Controlling the volume per atom of Pb6SeS5 (P-3m1) through the strain along [11-20] under uniaxial stress

We searched for the strain along [11-20] under uniaxial stress that brought the volume per atom of Pb6SeS5 (P-3m1) to 26.29 Å³, within 0.01 Å³, using PBEsol calculations performed with GPAW. The grid of settings comprised 0, +1, +2 and +3 % only.

The search began at 0 %, where the value was 26.02 Å³.

Because stretching a crystal usually gives it more volume, and the result up to that point was too low, +1 % was chosen next. It gave 26.11 Å³.

According to a linear estimate based on the last two runs, the target lay at about +3.0 %. The next run was therefore made at +3 %, giving 26.29 Å³.

The value was within the tolerance, and the search was complete after three runs.